**Identification of a crystal with a prescribed density among crystals that contain antimony**

Which of 12 crystals that contain antimony has a density of 6.4 g/cm³, to within 0.1 g/cm³, is determined by calculating one candidate after another with rev-vdW-DF2 in VASP.

The mean atomic mass of each candidate is already known and is listed in the following table.

| candidate | mean atomic mass (u) |
|---|---|
| Ge2SnSb2Te6 (R3m) | 116 |
| InGeSb3Te7 (P3m1) | 120 |
| VSbS4 (P-6m2) | 50 |
| Bi3Sb3Se4S2 (P3m1) | 114 |
| BiSb3S8 (Cm) | 69 |
| Sb4Te2Se3S (Cm) | 101 |
| Ge2BiSb3S8 (R3m) | 70 |
| B2SbN3 (P-6m2) | 31 |
| Sb2I2F11 (C2) | 47 |
| CuSn2SbCl8 (P4mm) | 59 |
| SbAs3Te4Se2 (Pm) | 101 |
| SiPbSb2 (R3m) | 120 |

Candidates were chosen with reference to earlier results for crystals that contain antimony, which show that a higher mean atomic mass mostly goes with a higher density.

1. The first candidate is BiSb3S8, for which a density of 4.9 g/cm³ is obtained.
2. As the value falls short of the target, a candidate with a higher mean atomic mass is chosen, namely Ge2SnSb2Te6 (116 u), which yields 6.2 g/cm³.
3. A crystal with a higher mean atomic mass is required because the result lies below the target. InGeSb3Te7, with a mean atomic mass of 120 u, is calculated next and gives 6.4 g/cm³.

This is within the tolerance of the target, 6.4 g/cm³, and this crystal is therefore identified as the one sought. The search ended after three runs.